Finding a crystal with a chosen ionisation energy among films that contain nitrogen

Which of 11 films that contain nitrogen has an ionisation energy of 3.38 eV, within 0.10 eV? We calculate the ionisation energy for one candidate at a time, using PBEsol in Quantum ESPRESSO. The atomic positions and cell shapes had already been relaxed with PBE. The present calculations start from those structures.

The band gap of each candidate has been calculated before. These results are collected below.

| candidate | crystal structure | film | band gap (eV) |
|---|---|---|---|
| Sc2AlN3(001) | Immm | 18.5 Å | 0.64 |
| AlNO4(100) | I-4 | 9.2 Å | 2.75 |
| ZnGeN2(100) | Pna2_1 | 13.8 Å | 0.99 |
| SiGeN2O(010) | Cm | 9.0 Å | 1.73 |
| YAl3N4(11-20) | P3m1 | 8.2 Å | 2.12 |
| Sr2NF(11-20) | – | 8 Å, F at the surface | 0.60 |
| MgSiN2(110) | I-42d | 9.8 Å | 2.57 |
| ScInN2(11-20) | R-3m | 9.9 Å | 0.38 |
| AlGaAsN(11-20) | R3m | 7.1 Å | 0.75 |
| GaAlN2(11-20) | P3m1 | 9.5 Å | 2.21 |
| BN(110) | zinc blende | 9.0 Å | 2.21 |

Earlier results for films that contain nitrogen show that those with a larger band gap mostly have a higher ionisation energy. We use this to guide the choice.

We start the search with ZnGeN2(100) and obtain 5.54 eV. The value is above the target. We therefore choose Sr2NF(11-20), which has a smaller band gap of 0.60 eV, and obtain 2.44 eV. Drawing a straight line through the last two results, we expect the target near a band gap of 0.72 eV. The closest remaining candidate is AlGaAsN(11-20) at 0.75 eV, and it gives 4.89 eV. The last two results define a straight line. It reaches the target at a band gap of roughly 0.66 eV, so we take Sc2AlN3(001), with 0.64 eV. The result is 3.41 eV. This is within the tolerance of the target, so this crystal is the one we were looking for.